A search was made for the share of Zr replaced by Hf that brought the lattice parameter c of ZrN (NiAs type) to 5.5025 Å, within 0.0007 Å, using calculations with MACE-MPA-0 in MACE. Only the settings 0, 5.56, 12.5 and 25 % were accessible to the calculations.

The initial setting was 25 %, for which 5.4877 Å was obtained. Because the opening run sat at an extreme of the range and its result fell short of the target, the search continued from the one side left open. Setting 5.56 % was tried next and yielded 5.4980 Å. The last step had gone in the right direction but not far enough, so the next run was made further on, at 0 %. It gave 5.5026 Å. As this was within the tolerance, the search stopped at that point. From interpolation between the results, the value of 5.5025 Å itself would be obtained at roughly 0.12 %.